Which of these 10 crystals of three elements has a net spin moment per atom of 0.38 μB, within 0.06 μB? We calculate the net spin moment per atom one candidate at a time with vdW-DF-C09 in SIESTA. For the geometry, we relied on structures relaxed earlier with PBE.

From previous calculations we know the density of states near the Fermi level for every candidate. Here they are:

```
candidate  structure  DOS within 0.2 eV of the Fermi level (states/eV per atom)
NbRuO4          Cmmm                                                        0.6
VPtSi          P-62m                                                        0.7
NbVO4           Cmmm                                                        0.6
Mg3CuO4         C2/m                                                        0.4
CoPdPt          I4mm                                                        1.0
FeCo2Ni       P4/mmm                                                        1.0
Fe2Co2Ni        C2/m                                                        1.0
TiTaO4          Cmmm                                                        0.5
Co2Cu4Ag        C2/m                                                        0.8
FeNiPt2       P4/mmm                                                        0.9
```

We lean on earlier results for crystals of three elements, in which a higher density of states near the Fermi level mostly goes together with a larger net spin moment per atom.

Starting with TiTaO4, we get a net spin moment per atom of 0.11 μB. The result is below the target, so the next pick has a higher density of states near the Fermi level. That is NbRuO4, with 0.6 states/eV per atom, and it gives 0.14 μB. Since we fell short, the next candidate is VPtSi, whose density of states near the Fermi level is higher at 0.7 states/eV per atom. It comes out at 0.36 μB. With that, we have found the crystal we wanted, and no further candidates need checking.